Choosing the strain along [1-100] under uniaxial stress at which CuGeSb2Te5 (P3m1) attains a required volume per atom

This section looks for the strain along [1-100] under uniaxial stress at which the volume per atom of CuGeSb2Te5 (P3m1) comes to 28.080 Å³ (to within 0.004 Å³). The calculations use rev-vdW-DF2 in VASP 6.6.1. Calculations can be run only at the following settings: -1.5, -1, -0.5 and 0 %.

At -1 %, the starting point, the result is 28.129 Å³. As things stand the result is too high. We know that stretching a crystal usually gives it more volume, and this points towards -1.5 %. That setting gives 28.082 Å³. The result falls within the tolerance, so no further runs are needed. In all, two runs were made.